For As2Se3 (single layer), the question is which share of Se replaced by S gives a lattice parameter b of 12.010 Å within 0.030 Å. Each run is a PBEsol calculation in VASP. The entries for this crystal cover 0, 33.3, 50, 83.3 and 100 % and no other settings.

At 83.3 %, the starting point, the result is 11.561 Å. The value is below the target. With one point the direction is unknown, so the next run is at 50 %, giving 11.697 Å. Right direction, not far enough: the next run is at 33.3 %, giving 11.869 Å. The change was in the right direction but too small. A run further on, at 0 %, gives 12.021 Å. This satisfies the tolerance. No more settings are tried. Interpolating between runs gives about 2.4 % for exactly 12.010 Å.

All runs described above are listed below in the order in which they were made.

```
share replaced (%)	b (Å)
83.3	11.561
50	11.697
33.3	11.869
0	12.021
```